This search looks for the pressure at which CdO (rock salt) reaches a mean nearest-neighbour distance of 2.3378 Å, within 0.0020 Å. I ran the calculations with r2SCAN in VASP 6.6.1. The available settings are limited to 0, 2, 4, 6 and 8 GPa, and I have no runs at any other value.

At 2 GPa, the first result was 2.3520 Å.

At this point the result is too high. I know that pressure usually brings the atoms closer together, so the next setting to try is 6 GPa. It gave 2.3334 Å.

Since 2 GPa and 6 GPa bracket the target, I tried 4 GPa, between them, and got 2.3425 Å.

I found no setting that gives 2.3378 Å within the tolerance. The settings 4 GPa and 6 GPa are adjacent, and their results lie on either side of the target without reaching it. Of the two, 6 GPa comes closest with 2.3334 Å. Interpolating linearly, the target would be reached at about 5.0 GPa.